Calculations with PBE, performed in the unnamed code, are used to locate the strain along [001] under uniaxial stress at which CsAu (CsCl type) has a transverse strain of −0.3 %, within 0.1 %. Within this study, a crystal can be computed at -2.4, -1.2, +1.2 and +2.4 % only.

Starting at −1.2 % gives a value of 0.3 %. It is well established that a crystal that is stretched in one direction usually shrinks across it. As the current result was too high, the setting +2.4 % was the sensible next choice, and it returned −0.6 %.

The two latest results, joined by a straight line, suggest about +1.2 %. At +1.2 %, the closest available value, the calculation gives −0.3 %. This meets the target within the tolerance, and three runs were needed in all.